**The ionisation energy across films with (110) faces: finding a match to a target**

The task is to find, among 11 films with (110) faces, a crystal whose ionisation energy is 5.34 eV to within 0.10 eV. Candidates are computed one by one with PBE in CP2K 2026.2. We already have the band gap for each candidate from previous calculations:

```
candidate      crystal structure                    film  band gap (eV)
InCuSe2(110)               I-42d                   4.2 Å           1.23
KCl(110)               rock salt                   6.8 Å           4.01
Ag4WO4(110)               I4/mmm                   9.9 Å           0.90
Sc2InN3(110)              I4/mmm                   6.9 Å           1.16
GaCuSe2(110)               I-42d                  10.0 Å           0.84
TaAlO4(110)               I4_1md                   9.2 Å           3.10
Ba2YNbO6(110)              Fm-3m                   9.0 Å           2.30
SiS2(110)                      –  14 Å, S at the surface           2.48
LaTaO4(110)                 C2/m                   7.7 Å           4.21
InAs(110)            zinc blende                  13.1 Å           0.48
LiZnN(110)          half-Heusler                   8.7 Å           0.55
```

Among films with (110) faces, a larger band gap has mostly gone together with a higher ionisation energy in earlier results, and we use this to choose. The search begins with LaTaO4(110), which gives 6.05 eV. The result lies above the target. We therefore move to TaAlO4(110), with a smaller band gap of 3.10 eV, and obtain 7.94 eV. Contrary to the rule of thumb, TaAlO4(110) takes us further from the target. The band gap is clearly not the only factor, and the search goes on. To bring the value down, we pick InAs(110), whose band gap of 0.48 eV is smaller. This yields 4.83 eV. From a straight line through the last two results, the target should lie at a band gap of about 0.91 eV. Among the remaining crystals, Ag4WO4(110) is closest with 0.90 eV. Its result is 5.01 eV. The linear estimate from the last two results places the target near a band gap of 1.67 eV. The closest remaining candidate is InCuSe2(110), at 1.23 eV, which yields 5.30 eV. So this crystal is the answer, matching 5.34 eV closely enough.